### Search for a target density among crystals that contain selenium

For 11 crystals that contain selenium, the question is which one reaches a density of 5.5 g/cm³ within 0.1 g/cm³. One candidate after another is calculated with PBEsol, using VASP.

The mean atomic mass is already known for every candidate and is listed below.

| candidate | structure | mean atomic mass (u) |
|---|---|---|
| Zn3Pb2SeS4 | R3m | 81.78 |
| TiSe | WC type | 63.42 |
| Cu3AgP4Se4 | Pm | 61.52 |
| Mg5ZnSe6 | Cmmm | 55.06 |
| Hg2SeS | P6_3mc | 128.05 |
| MnCr2Se4 | C2/m | 67.83 |
| Pb3SeS2 | P31m | 127.45 |
| MgGa2Se2S2 | C2 | 55.12 |
| CsNaMgSe2 | P-4m2 | 67.63 |
| LiLu4AlSe8 | F-43m | 97.54 |
| BeCd2Se3 | I-4m2 | 78.46 |

For crystals that contain selenium, earlier results indicate that the density is mostly higher where the mean atomic mass is higher. This trend guides the choice.

1. For the first candidate, LiLu4AlSe8, the density comes out as 6.4 g/cm³.
2. Because the last result is too high, BeCd2Se3 is chosen next for its lower mean atomic mass, 78.46 u. It yields 5.4 g/cm³.

Since its value falls within the tolerance, this crystal is the one sought.